The goal is a crystal with a band gap of 3.47 eV, within 0.20 eV, from a pool of 9 crystals with the wurtzite structure. Calculations with AM05, run in ABINIT, check the candidates one by one.

The mean atomic masses of all candidates are known from the start:

```json
[
  {"candidate": "BeS", "mean atomic mass (u)": 20.5},
  {"candidate": "BN", "mean atomic mass (u)": 12.4},
  {"candidate": "BeSe", "mean atomic mass (u)": 44.0},
  {"candidate": "InN", "mean atomic mass (u)": 64.4},
  {"candidate": "BeO", "mean atomic mass (u)": 12.5},
  {"candidate": "CdS", "mean atomic mass (u)": 72.2},
  {"candidate": "BeTe", "mean atomic mass (u)": 68.3},
  {"candidate": "ZnTe", "mean atomic mass (u)": 96.5},
  {"candidate": "SiSn", "mean atomic mass (u)": 73.4}
]
```

A pattern from earlier results for crystals with the wurtzite structure helps here: those whose mean atomic mass is higher mostly have a band gap that is smaller.

1. The search starts with ZnTe, whose band gap turns out to be 1.30 eV.
2. The value falls short, which calls for a lower mean atomic mass. Next comes BeTe, with 68.3 u, and it yields 2.17 eV.
3. If the last two results are joined by a straight line, the target falls at a mean atomic mass of roughly 26.2 u. Of the remaining crystals, BeS (20.5 u) is nearest, and it yields 3.53 eV.

This is the crystal the search was looking for, found after three runs.